A target bulk modulus among crystals that contain gold

There are 11 crystals that contain gold to choose from. We want a bulk modulus of 74.1 GPa, with a tolerance of 2.0 GPa. UPET 0.3.1 computes one candidate at a time with PET-OMat-S. The table gives the volume per atom for each candidate. These values come from earlier calculations.

| candidate | volume per atom (Å³) |
|---|---|
| CuAgAuSn (Pmmm) | 17.875 |
| VAu4O4 (I-42m) | 15.812 |
| FeCuAuPt (Pmm2) | 14.493 |
| ThErAu2 (Pmma) | 25.085 |
| YAl8Au4 (I4/mmm) | 17.869 |
| La4Al12CuAgAu2 (I4mm) | 20.790 |
| BaGa4Au3 (P4/mmm) | 22.385 |
| Li3Au5 (P3m1) | 17.057 |
| Al5In3Au4 (P-42m) | 20.667 |
| CuAgAu3Sn3 (P3m1) | 21.957 |
| Sc2Nb2AgAu (Cm) | 19.369 |

The choice rests on earlier results for crystals that contain gold. There, a larger volume per atom mostly comes with a lower bulk modulus.

First candidate: Al5In3Au4, with a bulk modulus of 81.1 GPa. The result lies above the target. So we move to a larger volume per atom. CuAgAu3Sn3, with 21.957 Å³, gives 74.2 GPa. The result meets 74.1 GPa. So this crystal is the answer.